AlN (wurtzite): finding the pressure that gives a chosen density

Which pressure puts the density of AlN (wurtzite) at 3.289 g/cm³, within 0.006 g/cm³? Calculations with PBEsol in Quantum ESPRESSO settle it. Runs are only available at 0, 2, 4 and 8 GPa.

Starting at 0 GPa: 3.256 g/cm³.

So far the result is too low. Because pressure raises the density, the setting moves to 4 GPa, which gives 3.319 g/cm³.

Drawing a straight line through the last two results gives about 2.1 GPa. At 2 GPa, the closest setting, the result is 3.288 g/cm³.

That meets the target: 2 GPa gives 3.288 g/cm³, against 3.289 g/cm³, after three runs.